Out of 11 crystals that contain carbon, we look for one with a Young's modulus of 442.19 GPa, within 20.00 GPa, and compute the Young's modulus one candidate at a time with PET-OMat-S in UPET 0.3.1. Earlier calculations tell us the formation energy of all the candidates. Let us write them down.

| candidate | structure | formation energy (eV/atom) |
|---|---|---|
| NbMnC | I-4m2 | -0.084 |
| Zr3Hf3C2N4 | Pm | -1.573 |
| HfTiAl3C4 | P-6m2 | -0.481 |
| Si5C | Imm2 | 0.119 |
| ZrTaC2 | P4/mmm | -0.800 |
| Y2MgC2 | P-6m2 | 0.162 |
| Ge3Pb4C | Amm2 | 0.634 |
| Si6Ge7Pb2C | P3m1 | 0.316 |
| TaW2Mo2C5 | P-6m2 | -0.218 |
| Li2YB2C | I4/mmm | -0.209 |
| Ti4TaC5 | R-3m | -0.854 |

For crystals that contain carbon, earlier results tell us something useful: when the formation energy is higher, the Young's modulus is mostly lower. So we let the formation energy steer the search.

Our first calculation, for NbMnC, gives a Young's modulus of 143.62 GPa. The result is below the target, so we go for a lower formation energy. With ZrTaC2, at -0.800 eV/atom, we get 454.12 GPa. So this is the crystal we are looking for, and we stop after two runs.